Here the question was which of 11 crystals that contain silicon reaches a Young's modulus of 91.1 GPa, to within 7.0 GPa. The candidates were done one after another with SevenNet-l3i5 in SevenNet. Earlier calculations give the volume per atom for every candidate, listed here:

| candidate | volume per atom (Å³) |
|---|---|
| HfSi3S8 (C2/m) | 19.1 |
| Ti2Ta5SiC6 (R3m) | 11.8 |
| Ti2SiN (R3m) | 12.5 |
| Zr2HfSiO8 (Pmmm) | 11.9 |
| FeCoNiSi6 (Imm2) | 12.8 |
| Mg4TiSiO8 (P3m1) | 11.2 |
| ZrTa3Si8 (Amm2) | 15.5 |
| Cu2SiO3 (Cmc2_1) | 12.6 |
| TiSiO4 (P6_3mc) | 21.0 |
| Si2Te3S (C2) | 32.8 |
| CoPtSi (half-Heusler) | 14.0 |

A helpful pattern from earlier work on crystals that contain silicon is that those with a larger volume per atom mostly have a lower Young's modulus. We can use that to decide which candidate to try.

The search begins with Si2Te3S. Its Young's modulus is 24.3 GPa.

This is less than the target, which points toward a smaller volume per atom. TiSiO4, with 21.0 Å³, gives 67.6 GPa.

Drawing a straight line through the last two points, the target should lie near a volume per atom of 14.6 Å³. The closest remaining candidate is CoPtSi at 14.0 Å³, which gives 103.3 GPa.

From a linear estimate based on the last two results, a volume per atom of about 16.4 Å³ is needed. Among the remaining crystals ZrTa3Si8, at 15.5 Å³, is nearest to that. It gives 159.0 GPa.

Against expectation, the result for ZrTa3Si8 is further from the target. The volume per atom is evidently not the whole story, so the search continues. A larger volume per atom is sought next because the value is too high, and HfSi3S8, with a volume per atom of 19.1 Å³, gives 92.5 GPa.

This is close enough to the target of 91.1 GPa, so the search ends here, after five runs.